## Search over pressure for a target mean nearest-neighbour distance of CdSnO2 (P4mm)

Wanted is the pressure at which the mean nearest-neighbour distance of CdSnO2 (P4mm) comes to 2.216 Å, give or take 0.001 Å. The answer comes from calculations with rev-vdW-DF2 in VASP. The available settings are limited to 0, 1, 2 and 3 GPa.

The first run is at 0 GPa and gives 2.227 Å. So far the value is too high. It is known that pressure usually brings the atoms closer together. This points to 1 GPa as the next setting. The result is 2.217 Å. This matches the target of 2.216 Å within the tolerance. The search stops here.